Which of 12 crystals that contain antimony has a density of 4.719 g/cm³, within 0.100 g/cm³? Candidates are calculated one at a time, using PBEsol in the unnamed plane-wave code. For every candidate, the mean atomic mass is already known:

\begin{tabular}{lrr}
\hline
candidate & structure & mean atomic mass (u) \\
\hline
NbSb & wurtzite & 107.33 \\
SbS & rock salt & 76.91 \\
AlGa3Sb4 & Amm2 & 90.40 \\
Sr2GaSbO6 & Fm-3m & 46.27 \\
Ca3SbN & Pm-3m & 51.20 \\
PtSb & NiAs type & 158.42 \\
NiSb2 & Pnnm & 100.74 \\
HgSb & Imm2 & 161.18 \\
Sb2S3 & Pnma & 67.94 \\
SbAs & R3m & 98.34 \\
SbSI & Pnma & 93.57 \\
SnSb & CsCl type & 120.23 \\
\hline
\end{tabular}

For crystals that contain antimony, mean atomic mass and density tend to rise together. Earlier results show a higher mean atomic mass mostly paired with a higher density. This steers the choice.

1. The first candidate is SbAs. Its density comes out at 6.516 g/cm³.
2. The result exceeds the target. So the search moves to a lower mean atomic mass, picking Sb2S3 (67.94 u). The result is 4.777 g/cm³.

This is the crystal sought. The search ends after two runs.